## Identifying, among crystals of space group R3, a crystal with a specified elastic constant C33

To find a crystal with an elastic constant C33 of 243 GPa, within 10 GPa, among 12 crystals of space group R3, the candidates are calculated successively with PET-OMat-S+D3(BJ) in UPET 0.3.1. The candidates, together with their mean nearest-neighbour distances from earlier calculations, are listed below.

| candidate | mean nearest-neighbour distance (Å) |
|---|---|
| BaHfFe2O6 | 2.0580 |
| Y4AlGaN6 | 2.0501 |
| Hf3Si3N8 | 1.8001 |
| Ru4SiGe3 | 2.4264 |
| ScGaCl6 | 2.4032 |
| Li7VO6 | 1.8801 |
| Li2WSnO6 | 1.9509 |
| Li2ZrSeO6 | 1.8714 |
| Sc2AlN3 | 2.0071 |
| BiSbI6 | 3.0389 |
| AlGa4InAs6 | 2.4719 |
| TiPbI6 | 2.8108 |

Among crystals of space group R3, a larger mean nearest-neighbour distance has in earlier results mostly gone together with a lower elastic constant C33. The search draws on this tendency.

The first candidate is TiPbI6, for which the elastic constant C33 comes out as 20 GPa. To raise the result, the search moves to a smaller mean nearest-neighbour distance, selecting BaHfFe2O6 (2.0580 Å). The value obtained is 193 GPa. The last two results, joined by a straight line, point to a mean nearest-neighbour distance of about 1.8404 Å. This is best matched among the remaining candidates by Li2ZrSeO6 (1.8714 Å), for which the value is 248 GPa. Accordingly, this is the crystal that was looked for, and no further candidates need be examined.